## Finding the pressure at which Cs2O (R-3m) reaches a wanted mean nearest-neighbour distance

We look for the pressure at which Cs2O (R-3m) has a mean nearest-neighbour distance of 2.8840 Å (to within 0.0030 Å), using PBE+D3 in CP2K. Runs can be performed at 0, 0.5, 1 and 1.5 GPa, but not at any intermediate setting.

A first run at 0 GPa gives 2.9019 Å. So far the value is too high. We know that pressure usually brings the atoms closer together, so the search continues with 0.5 GPa and obtains 2.8822 Å. This matches the target of 2.8840 Å within the tolerance, so the search ends.